### Which of the crystals that contain tin reaches the wanted minimum direct gap?

We search 14 crystals that contain tin for one with a minimum direct gap of 1.065 eV, within 0.060 eV, and calculate the minimum direct gap with rSCAN in VASP for one candidate at a time. We relax the crystal structures with rev-vdW-DF2 before these calculations.

Each candidate comes with a known mean atomic mass, listed below.

| candidate | structure | mean atomic mass (u) |
|---|---|---|
| GeSn7O8 | Cm | 64.47 |
| MgSn7O8 | R3m | 61.45 |
| Sn2AsF | Pmn2_1 | 82.83 |
| PbSnS2 | P4mm | 97.51 |
| ZnSnS2 | P-6m2 | 62.05 |
| MgSn5O6 | P4mm | 59.49 |
| MgSnS2 | P4mm | 51.78 |
| SnSb2Te4 | R-3m | 124.66 |
| SnPb7Se6S2 | Pm | 131.69 |
| Sn3SeS2 | C2/m | 83.20 |
| ZrSnS4 | P3m1 | 56.36 |
| ZnSnO2 | P4/nmm | 54.02 |
| CdSnO2 | P4mm | 65.78 |
| Ge7SnSe6S2 | Pm | 72.82 |

Among crystals that contain tin, a higher mean atomic mass mostly goes with a smaller minimum direct gap, according to earlier results. The search uses this to pick candidates. First we calculate SnSb2Te4 and obtain 0.205 eV. The result is too low, so we move to a crystal with a lower mean atomic mass: Sn3SeS2, with 83.20 u. It gives 0.330 eV. The last value lies below the target, so the next candidate needs a lower mean atomic mass. We choose MgSnS2 (51.78 u), which gives 1.513 eV. The linear estimate through the last two points is a mean atomic mass of 63.68 u. The nearest candidate still open is GeSn7O8, with 64.47 u. The result is 1.845 eV. GeSn7O8 does not follow the rule of thumb: its result moves away from the target. Other factors besides mean atomic mass play a part, and we keep searching. We are above the target and move to a higher mean atomic mass: Sn2AsF, at 82.83 u, yields 0.891 eV. A linear estimate from the last two results suggests a mean atomic mass of roughly 79.48 u. The closest remaining candidate is Ge7SnSe6S2, with 72.82 u, whose calculation yielded 1.059 eV. This is the crystal in question, and the search ends after six runs.